For Al2Co (Cmmm), the task is to tune the pressure until the density is 5.531 g/cm³, within 0.020 g/cm³. Each setting is calculated with LDA in VASP 6.6.1. The setup allows runs at 0, 5, 10 and 15 GPa only, and nothing in between.

Our first calculation was done at 10 GPa. It gives 5.403 g/cm³.

Our current value was too low. Physics helps here: pressure raises the density. That fixes the side of the next setting, 15 GPa, and the run there gave 5.534 g/cm³. That meets the target of 5.531 g/cm³ within the tolerance, which ends the search after two runs.